For 12 crystals that contain mercury, the question is which one reaches a maximum zone-centre phonon frequency without LO shift of 542 cm⁻¹ within 20 cm⁻¹. One candidate after another is calculated with SevenNet-l3i5, using SevenNet. Values of the volume per atom, taken from earlier calculations, are shown for every candidate in the table.

| candidate | structure | volume per atom (Å³) |
|---|---|---|
| HgPbSeS | R3m | 25.652 |
| AlGaHg2O4 | P-3m1 | 13.090 |
| Ba2MnHgO4 | P4/mmm | 18.573 |
| CdHgTeSe | Pmm2 | 33.493 |
| Mg3HgF8 | C2/m | 12.714 |
| Be2Hg2SeS3 | P3m1 | 21.050 |
| Mg2HgO3 | Cm | 14.083 |
| MgHgS2 | R3m | 25.073 |
| Cd2HgSe2S | I-4m2 | 28.980 |
| HgTe | wurtzite | 37.015 |
| Hg7SeS6 | R3m | 27.607 |
| HgPbS2 | R-3m | 24.308 |

For crystals that contain mercury, earlier results indicate that the maximum zone-centre phonon frequency without LO shift is mostly lower where the volume per atom is larger. This trend guides the choice.

First in line is CdHgTeSe. Its calculated maximum zone-centre phonon frequency without LO shift is 161 cm⁻¹. Because the last result is too low, Mg2HgO3 is chosen next for its smaller volume per atom, 14.083 Å³. It yields 540 cm⁻¹. In total two runs were needed to find the crystal that was looked for.